Among 10 crystals of three elements, one is sought whose maximum zone-centre phonon frequency without LO shift equals 493 cm⁻¹ to within 20 cm⁻¹. Calculations with PBE in VASP are made for a single candidate at a time.

Earlier calculations give the following values of volume per atom for the candidates.

<table>
<tr><th>candidate</th><th>volume per atom (Å³)</th></tr>
<tr><td>Na2ZnO2 (Ibam)</td><td>13.81</td></tr>
<tr><td>Cd2HgS3 (P3m1)</td><td>26.40</td></tr>
<tr><td>CdNi3C (Pm-3m)</td><td>11.56</td></tr>
<tr><td>ZnCdSe2 (Pmn2_1)</td><td>26.61</td></tr>
<tr><td>Ga2Ge2O7 (C2/c)</td><td>12.59</td></tr>
<tr><td>LiNbO3 (R3m)</td><td>12.68</td></tr>
<tr><td>GeSn2S3 (P-3m1)</td><td>23.30</td></tr>
<tr><td>Si2As2O (Cmc2_1)</td><td>21.01</td></tr>
<tr><td>WMoN2 (Pnnm)</td><td>10.16</td></tr>
<tr><td>LuNi2Ge2 (I4/mmm)</td><td>15.86</td></tr>
</table>

In earlier work on crystals of three elements, those with a larger volume per atom were mostly found to have a lower maximum zone-centre phonon frequency without LO shift. Candidates are picked with this in mind.

1. First to be calculated is LuNi2Ge2, with a maximum zone-centre phonon frequency without LO shift of 261 cm⁻¹.
2. Since the result is below the target, WMoN2 is chosen next for its smaller volume per atom of 10.16 Å³. Its result is 599 cm⁻¹.
3. Linear estimate from the last two results: volume per atom about 11.95 Å³. Closest remaining candidate: CdNi3C, at 11.56 Å³. Result: 507 cm⁻¹.

This crystal is therefore the one being looked for.